Search over biaxial strain in the (001) plane for a target density of ZrHf2NbO8 (Pmm2)

At which biaxial strain in the (001) plane does ZrHf2NbO8 (Pmm2) reach a density of 8.19 g/cm³, within 0.02 g/cm³? This is determined by calculations with PET-OMat-S in UPET. No runs are provided outside the set -0.8, 0, +0.8 and +1.6 %.

A first calculation at 0 % gives 8.25 g/cm³.

The current value is too high. Since stretching a crystal usually lowers its density, the next setting is +1.6 %, which gives 8.05 g/cm³.

A linear estimate based on the last two runs gives +0.48 %. The closest available setting is +0.8 %. It yields 8.15 g/cm³.

The target 8.19 g/cm³ is bracketed but not met. The results for 0 % and +0.8 %, two neighbouring settings, both miss the tolerance. +0.8 % is the closer of the two, with 8.15 g/cm³. A linear fit through both results meets 8.19 g/cm³ at about +0.48 %.